# Choice of biaxial strain in the (0001) plane for a required volume per atom in NaLiS2 (P6_3/mmc)

This memo tracks a search on NaLiS2 (P6_3/mmc). The biaxial strain in the (0001) plane is varied until the volume per atom is 20.40 Å³ within 0.04 Å³. All runs use PBE in CP2K. Runs are possible at 0, +0.75, +1.5 and +2.25 % only.

First run, at 0 %: 20.19 Å³. The last result was too low. The next step follows because stretching a crystal usually gives it more volume. It is +0.75 %, which gives 20.43 Å³. This falls within the tolerance, and the search is done.